Finding the biaxial strain in the (0001) plane that gives Ba2LaTaO6 (R-3) a target in-plane stress

For Ba2LaTaO6 (R-3), we look for the biaxial strain in the (0001) plane giving an in-plane stress of 4.436 GPa, accepting results within 0.400 GPa. The calculations use PBEsol in VASP 6.6.1. The workflow supports runs at the following settings only: -2, -1, +1 and +2 %.

Starting at -1 % gives a value of -2.235 GPa.
Because more stretching needs more tensile stress and the current value is too low, the workflow selects +1 % as the next setting. It returns 2.287 GPa.
A straight line through the last two runs reaches the target at about +2.0 %. The nearest available setting is +2 %, which gives 4.532 GPa.
This meets the target of 4.436 GPa within the tolerance, which concludes the search.